Searching crystals that contain molybdenum for a target formation energy

In this exercise, the formation energy of 10 crystals that contain molybdenum is calculated one candidate at a time, using PET-OMat-S+D3(BJ) in UPET, until one comes within 0.0200 eV/atom of -0.4851 eV/atom.

The table below lists the mean nearest-neighbour distance of every candidate, taken from earlier calculations.

```
candidate          mean nearest-neighbour distance (Å)
MoSeS (P-6m2)                                   2.4624
MoSeS (P-3m1)                                   2.4420
W3MoTe3Se4S (Pm)                                2.5506
W3MoSe4S4 (Pm)                                  2.4461
WMoTe2Se2 (P-6m2)                               2.6295
MoSeS (C2/m)                                    2.4390
VReMo2S8 (Imm2)                                 2.3707
WMo3S8 (Imm2)                                   2.3994
W2MoS6 (Cm)                                     2.4028
W2MoSeS5 (Cm)                                   2.4150
```

In earlier results for crystals that contain molybdenum, crystals with a larger mean nearest-neighbour distance have usually had a higher formation energy. The search makes use of this trend.

Our first candidate, WMoTe2Se2, gives -0.3577 eV/atom. The result is above the target, so we move to a crystal with a smaller mean nearest-neighbour distance. We choose W3MoTe3Se4S (2.5506 Å), which gives -0.4406 eV/atom. The value lies above the target, and the next choice is therefore MoSeS (P-6m2), with a smaller mean nearest-neighbour distance of 2.4624 Å. Its result is -0.8421 eV/atom. After three runs, the search stops without a match. Judging by the results so far and the rule that guided the search, the crystal we want should have a mean nearest-neighbour distance between 2.4624 Å and 2.5506 Å, but none of the untried candidates falls in that range. The closest result was that of W3MoTe3Se4S, at -0.4406 eV/atom.